The task is to find, among 9 crystals that contain chromium, a crystal whose minimum optical phonon frequency is 53.1 cm⁻¹ within 3.0 cm⁻¹. Calculations with rVV10 in the unnamed code treat one candidate after another. The candidates and their known mean atomic masses are as follows.

```
candidate,mean atomic mass (u)
CrBr2 (C2/m),70.6
CrI3 (R-3),108.2
CrSe2 (P-3m1),70.0
CrSBr (Pmmn),54.7
CrCl3 (R-3),39.6
CrS2 (P-3m1),38.7
CrTe2 (P-3m1),102.4
CrBr3 (R-3),72.9
CrMo3Se4S4 (P3m1),65.3
```

Previous work on crystals that contain chromium shows that their mean atomic masses and minimum optical phonon frequencies mostly move in opposite directions, which guides the selection.

1. For CrSBr, calculated first, the result is 70.9 cm⁻¹.
2. Since the value exceeds the target, CrSe2 follows, with a higher mean atomic mass of 70.0 u. It yields 135.6 cm⁻¹.
3. Against the rule of thumb, CrSe2 lies further from the target. Other factors than the mean atomic mass play a part, and we go on. To lower the result, we choose CrI3, whose mean atomic mass of 108.2 u is higher. The calculation gives 52.9 cm⁻¹.

Its value matches the target of 53.1 cm⁻¹ within the tolerance, so this is the crystal the search looked for.